The aim is to find, among 12 crystals that contain boron, one with a band gap of 1.86 eV within 0.20 eV. Candidates are calculated one after the other with G0W0@PBE in ABINIT. The geometries were taken from an earlier relaxation with rev-vdW-DF2.

The following table lists the mean atomic mass of each candidate, which is already available.

```json
[
  {"candidate": "BAs", "structure": "zinc blende", "mean atomic mass (u)": 42.9},
  {"candidate": "B2AsN", "structure": "P-6m2", "mean atomic mass (u)": 27.6},
  {"candidate": "BN", "structure": "NiAs type", "mean atomic mass (u)": 12.4},
  {"candidate": "VBO4", "structure": "Cmmm", "mean atomic mass (u)": 21.0},
  {"candidate": "BN", "structure": "P6_3/mmc", "mean atomic mass (u)": 12.4},
  {"candidate": "NbBO4", "structure": "Cmmm", "mean atomic mass (u)": 28.0},
  {"candidate": "AlBN2", "structure": "Pm", "mean atomic mass (u)": 16.5},
  {"candidate": "B2PN", "structure": "P-6m2", "mean atomic mass (u)": 16.7},
  {"candidate": "BN", "structure": "P-6m2", "mean atomic mass (u)": 12.4},
  {"candidate": "BN", "structure": "wurtzite", "mean atomic mass (u)": 12.4},
  {"candidate": "BN", "structure": "rock salt", "mean atomic mass (u)": 12.4},
  {"candidate": "BN", "structure": "zinc blende", "mean atomic mass (u)": 12.4}
]
```

Earlier results for crystals that contain boron show that those with a higher mean atomic mass mostly have a smaller band gap. This trend guides the choice of candidates.

For the first candidate, VBO4, the band gap comes out as 0.86 eV.

The value is too low, so we turn to B2PN, whose mean atomic mass is lower at 16.7 u. Its result is 0.76 eV.

The result for B2PN moved away from the target, against the rule of thumb, so the mean atomic mass is not all that counts. The search continues. Being below the target, this calls for a lower mean atomic mass. BN (NiAs type), at 12.4 u, gives 1.94 eV.

This crystal satisfies the tolerance and is the one looked for, and the search concludes after three runs.